# Screening of crystals that contain indium for a given shear modulus

This section searches 14 crystals that contain indium for a shear modulus of 49 GPa ± 4 GPa. Calculations use SevenNet-l3i5+D3(BJ) in SevenNet, one candidate at a time.

Table: mean nearest-neighbour distance per candidate, from earlier calculations.

```
candidate      structure  mean nearest-neighbour distance (Å)
GaIn2Se2S             Cm                               2.5198
In4TeSeS2             Cm                               2.5920
AlInCu2Te4           I-4                               2.5994
Al3InO6               R3                               1.9001
Sc3AlInN5             Cm                               2.1607
AlGa2InSbAs3          Cm                               2.5128
GaInSe2               Pm                               2.5274
GaInCu2O4          P-6m2                               1.9096
AlInP2             I-42d                               2.4137
AlInO3               R3c                               1.9376
YGaIn4N6              P3                               2.0906
YGa2InO6           P-3m1                               2.0073
GaInS2               R3m                               2.4348
Al4In4Sb4AsP3        R3m                               2.5007
```

In earlier results for crystals that contain indium, mean nearest-neighbour distance and shear modulus mostly move in opposite directions: a larger mean nearest-neighbour distance means a lower shear modulus. This informs which candidate is tried.

For Al3InO6, the first candidate, the calculation gives 111 GPa. Above target. A candidate with a larger mean nearest-neighbour distance is taken: AlInP2, mean nearest-neighbour distance = 2.4137 Å, giving 35 GPa. The result falls short of the target. The next choice, YGaIn4N6, has a smaller mean nearest-neighbour distance of 2.0906 Å and gives 47 GPa. Search complete: this crystal meets 49 GPa.